## Density of Sb4Te3S3 (C2/m) as a function of strain along [001] under uniaxial stress

At which strain along [001] under uniaxial stress does the density of Sb4Te3S3 (C2/m) come to 5.738 g/cm³, within 0.005 g/cm³? Calculations with SevenNet-0+D3(BJ) in SevenNet 0.13.0 are used to answer this. The available settings are limited to -2.4, -1.2, 0, +1.2 and +2.4 %.

The first run, at 0 %, gives 5.680 g/cm³. So far the result is too low. It is known that stretching a crystal usually lowers its density. This points to -1.2 % as the next setting, and it gives 5.706 g/cm³.

From a straight line through the two latest points, the target lies at about -2.7 %. At -2.4 %, the nearest setting, the result is 5.736 g/cm³. This run is within the tolerance. No further settings are tried.